One of 12 crystals of four elements is to be identified whose minimum optical phonon frequency comes to 85.5 cm⁻¹, within 7.0 cm⁻¹. The candidates are calculated in turn with r2SCAN+D4 in the unnamed plane-wave code. The mean atomic mass of each candidate is already known and is listed in the following table.

| candidate | mean atomic mass (u) |
|---|---|
| Be2InCuS4 (I-42m) | 41 |
| SiBPN4 (R3) | 18 |
| KNa2AgO2 (I4mm) | 37 |
| AgBiSbI (R3m) | 141 |
| AlAgSiS4 (I-4) | 42 |
| Be2GaCuS4 (I-42m) | 35 |
| Na2InAgO2 (I4mm) | 50 |
| Ga3InTeSe3 (P3m1) | 86 |
| Ga4TeSe2S (P3m1) | 75 |
| Al4CN2O (I-42m) | 20 |
| Al4GaAsP4 (R3m) | 38 |
| LiMg2InS4 (I-42m) | 37 |

Earlier results for crystals of four elements show that those with a higher mean atomic mass mostly have a lower minimum optical phonon frequency. This guides the choice of the next candidate.

The first calculation, for SiBPN4, yields a minimum optical phonon frequency of 194.1 cm⁻¹. Being above the target, the result points to a crystal with a higher mean atomic mass. For Na2InAgO2, with 50 u, the calculation gives 31.9 cm⁻¹. Joining the two most recent results by a straight line indicates a mean atomic mass of about 39 u. Among those left, Al4GaAsP4 (38 u) lies nearest and gives 60.6 cm⁻¹. A linear estimate from the last two results puts the target near a mean atomic mass of 28 u. The closest remaining candidate is Be2GaCuS4, with 35 u, which yields 127.7 cm⁻¹. This is too high, so a crystal with a higher mean atomic mass is taken next: KNa2AgO2, with a mean atomic mass of 37 u. It gives 89.3 cm⁻¹. The crystal thus meets the target of 85.5 cm⁻¹, and no further candidate is examined.